The aim is to find, among 10 crystals with the Heusler structure, a crystal whose longitudinal speed of sound is 6.0 km/s within 0.1 km/s. We use PBE in the unnamed plane-wave code and calculate one candidate at a time.

For each candidate the mean nearest-neighbour distance is already known from earlier calculations:

| candidate | mean nearest-neighbour distance (Å) |
|---|---|
| LiAl2Co | 2.5373 |
| NbWMo2 | 2.7690 |
| Hf2TiMo | 2.9196 |
| TiMn2Mo | 2.5763 |
| TiMnCo2 | 2.5296 |
| Al2FeCo | 2.4764 |
| TiCo2Sn | 2.6374 |
| Al2CoRu | 2.5414 |
| TiCo2Mo | 2.5976 |
| Al2NiRu | 2.5537 |

Earlier work on crystals with the Heusler structure shows that their longitudinal speeds of sound mostly fall as their mean nearest-neighbour distances grow, so the mean nearest-neighbour distance of a candidate is a fair guide to its longitudinal speed of sound. We start with Al2CoRu, which gives 7.0 km/s. This is too high, so we go to a crystal with a larger mean nearest-neighbour distance: TiCo2Sn, whose mean nearest-neighbour distance is 2.6374 Å. It gives 5.7 km/s. A linear estimate from the last two results places the target near a mean nearest-neighbour distance of 2.6152 Å. The closest remaining candidate is TiCo2Mo, with 2.5976 Å. It gives 6.0 km/s. This crystal meets the target of 6.0 km/s, so the search stops after three runs.